The aim is to find the biaxial strain in its plane at which the ionisation energy of GeSnSe4 (single layer) reaches 5.90 eV, within 0.01 eV. This is determined from PBE calculations in GPAW. Results can be obtained for 0, +0.8, +1.6 and +3.2 %, and for no setting in between or beyond.

The first run, at 0 %, gives 5.82 eV. Starting from an extreme setting gave a value that is too low. That leaves settings on one side only, and the next run, with +1.6 %, gives 5.97 eV.

A linear estimate based on the last two runs gives roughly +0.85 %. The next run uses +0.8 %, nearest to that, and yields 5.90 eV. The result lies close enough to the target of 5.90 eV, so no further run is needed.